Finding the biaxial strain in the (0001) plane that gives Nb2SeO3 (P3m1) a chosen density of states near the Fermi level

What biaxial strain in the (0001) plane brings the density of states near the Fermi level of Nb2SeO3 (P3m1) to 1.001 states/eV per atom? We accept anything within 0.005 states/eV per atom and find it with r2SCAN calculations in VASP. One thing to keep in mind is that the structures were relaxed with PBE+D3(BJ) before these calculations were done. The settings we can run are -3, -1.5, 0, +1.5 and +3 %, and those are the only ones available to us.

At +3 %, our first calculation comes out at 0.972 states/eV per atom. Starting at the edge of the available settings gave a value below what we want. Nothing lies past that edge, so the search can only continue inward, with +1.5 %. That run gives 0.983 states/eV per atom.

A straight line through the two most recent points crosses the target at about -1.0 %. Running at the nearest setting, -1.5 %, gives 1.004 states/eV per atom. That falls within the tolerance, so we are done.